Out of 10 crystals that contain mercury, we look for one with a band gap of 0.43 eV, within 0.09 eV, and compute the band gap one candidate at a time with PBE+D3(BJ) in the unnamed plane-wave code. We know the volume per atom of every candidate from earlier calculations. The table shows them.

\begin{tabular}{lrr}
\hline
candidate & structure & volume per atom (Å³) \\
\hline
HgF2 & CdI2 type & 15.9 \\
HgSe & zinc blende & 29.4 \\
HgTe & P3\_221 & 30.2 \\
HgTe & rock salt & 27.5 \\
HgS & rock salt & 20.6 \\
HgH4C4N2Cl2 & P-1 & 13.3 \\
HgC2S2N2 & C2/m & 19.9 \\
HgH4C4N2Cl2 & C2/m & 13.4 \\
HgTe & P3\_121 & 30.2 \\
Hg3Se2S & P2 & 22.6 \\
\hline
\end{tabular}

For crystals that contain mercury, earlier results tell us something useful: when the volume per atom is larger, the band gap is mostly smaller. So we let the volume per atom steer the search. We try HgF2 first and find 1.04 eV. That is too high, so we pick a crystal with a larger volume per atom: HgC2S2N2, at 19.9 Å³, which gives 2.18 eV. That goes against the rule of thumb: HgC2S2N2 takes us away from the target. Clearly volume per atom isn't the whole story, so we continue. Since we're above the target, we try HgTe (P3_221), with its larger volume per atom of 30.2 Å³. It gives 0.43 eV. This crystal meets 0.43 eV, and we need to look no further.